# Selecting from films with (11-20) faces by ionisation energy

This section describes a search among 13 films with (11-20) faces for an ionisation energy of 6.36 eV, within a tolerance of 0.07 eV. Each candidate was calculated in turn with revPBE as implemented in GPAW 26.7.0. The crystal structures used here had been relaxed beforehand with PBE. For each candidate, the band gap is already known from earlier calculations, as listed below.

| candidate | crystal structure | film | band gap (eV) |
|---|---|---|---|
| AlInAsP(11-20) | R3m | 8.2 Å | 1.407 |
| NaYS2(11-20) | R-3m | 8.0 Å | 2.538 |
| BN(11-20) | wurtzite | 3.8 Å | 2.226 |
| Zn3CdS4(11-20) | – | 8 Å, S at the surface | 2.355 |
| Zn6Cd2TeS7(11-20) | – | 8 Å, Te at the surface | 2.322 |
| Zn3CdSe2S2(11-20) | P3m1 | 4.0 Å | 2.778 |
| TiSiC2(11-20) | P3m1 | 8.0 Å | 0.798 |
| BaSrF4(11-20) | R-3m | 8.6 Å | 5.403 |
| Si3GeSn2C4(11-20) | P3m1 | 3.4 Å | 0.871 |
| AlGaInP3(11-20) | P3m1 | 8.0 Å | 1.480 |
| ZnCdSeS(11-20) | P3m1 | 8.2 Å | 1.985 |
| YAlO3(11-20) | – | 11 Å, O at the surface | 4.087 |
| MgSnBi2(11-20) | R3m | 4.8 Å | 0.671 |

For films with (11-20) faces, earlier results indicate that the ionisation energy is mostly higher where the band gap is larger. The choice of candidates follows this trend. We started with Zn3CdS4(11-20), which gives 6.10 eV. This is below the target, so we turned to Zn3CdSe2S2(11-20), whose band gap of 2.778 eV is larger. Its result is 5.91 eV. The result for Zn3CdSe2S2(11-20) moved away from the target, against the rule of thumb, so the band gap is not all that matters here. The search continues nonetheless. Since the result is too low, we moved to a larger band gap and calculated YAlO3(11-20) (4.087 eV), obtaining 6.32 eV. This crystal satisfies the target of 6.36 eV, which ends the search.